# Search among gadolinium-doped crystals for a chosen change in volume per atom

Among 11 gadolinium-doped crystals, one is sought whose change in volume per atom lies within 0.100 % of 3.465 %. Candidates are calculated one after the other, using MACE-MPA-0 in MACE 0.3.16. The table lists the distance to the site's neighbours of each candidate, taken from earlier calculations.

```
candidate  crystal structure                      defect  mean distance to neighbours (Å)
Ru                       hcp  Gd-doped, cell of 36 atoms                           2.7984
InCuSe2                I-42d  Gd-doped, cell of 32 atoms                           2.7753
Ga2O3                   R-3c  Gd-doped, cell of 40 atoms                           2.2565
YOs2                P6_3/mmc  Gd-doped, cell of 36 atoms                           3.1790
Nb                       bcc  Gd-doped, cell of 32 atoms                           2.9806
ScIr2            cubic Laves  Gd-doped, cell of 24 atoms                           3.1441
La2O3                  P-3m1  Gd-doped, cell of 30 atoms                           2.4724
ZrO2                  P2_1/c  Gd-doped, cell of 24 atoms                           2.3304
ScN                rock salt  Gd-doped, cell of 32 atoms                           2.3511
Bi2SeO2               I4/mmm  Gd-doped, cell of 25 atoms                           2.3325
PbTe               rock salt  Gd-doped, cell of 32 atoms                           3.1817
```

Within gadolinium-doped crystals, the change in volume per atom is mostly smaller where the distance to the site's neighbours is larger. Earlier results show this trend. It guides which candidate comes next.

1. Gd-doped Ru is calculated first. It gives 1.958 %.
2. Too low. Gd-doped ScN is chosen next for its smaller distance to the site's neighbours of 2.3511 Å. The result is 2.483 %.
3. This is too low. A crystal with a smaller distance to the site's neighbours is next: Gd-doped Ga2O3, with 2.2565 Å. It gives 3.496 %.

That is close enough to 3.465 %. This crystal is the one looked for.